Using PBE in VASP 6.6.1, I searched for the pressure that gives WO3 (P6/mmm) a density of 6.442 g/cm³, within 0.030 g/cm³. Only the settings 0, 5, 10 and 20 GPa can be calculated here.

I start at 20 GPa, which gives 6.895 g/cm³. The last result was too high. Since pressure raises the density, the target lies toward 10 GPa, and that run gave 6.588 g/cm³. From a straight line through the last two points, the target should lie at about 5.2 GPa. The closest setting I can use is 5 GPa, and it gives 6.424 g/cm³. This result is within the tolerance, which ends the search after three runs.